### Screening of crystals of two elements by density

Candidates: 9 crystals of two elements. Wanted: a density of 2.7 g/cm³, tolerance 0.4 g/cm³. The density is computed candidate by candidate with LDA in VASP. The table lists the mean atomic mass of all candidates, known beforehand.

```
candidate	structure	mean atomic mass (u)
BAs	zinc blende	42.87
AgAu	P4/mmm	152.42
BiP	rock salt	119.98
SnS2	CdI2 type	60.94
SiO2	P6_422	20.03
RbBi2	cubic Laves	167.81
AlOs	CsCl type	108.61
AuSb3	Im-3m	140.56
Si7Ge	P-43m	33.65
```

The search relies on earlier results for crystals of two elements. In these, the density is mostly higher where the mean atomic mass is higher. First: AuSb3. Result: 9.4 g/cm³. The value is too high, so the search moves to a lower mean atomic mass. SnS2 has 60.94 u, and its result is 4.7 g/cm³. Drawing a straight line through the last two results gives a mean atomic mass of about 27.06 u. Si7Ge, at 33.65 u, is the nearest candidate left. Its result is 2.8 g/cm³. The target was 2.7 g/cm³. This crystal meets it. No further candidates are needed.